### Search over thickness of a film with (11-20) faces for a target work function of ScV2BrN2 (P-6m2)

The question addressed is at which thickness of a film with (11-20) faces the work function of ScV2BrN2 (P-6m2) reaches 3.17 eV, within 0.01 eV. This is answered by PBE calculations in SIESTA. The runs are limited to 4.7, 6.2, 7.8 and 9.4 Å, and no other settings can be calculated.

A first run was made at 7.8 Å, giving 3.37 eV. The result is too high. Since one run does not show which way to go, a second run was made at 6.2 Å, giving 3.36 eV. The direction of the last step was correct, but it did not go far enough. At 4.7 Å, further on, 3.17 eV was obtained. The value is accepted, since it falls within the tolerance of the target. The search ends after three runs.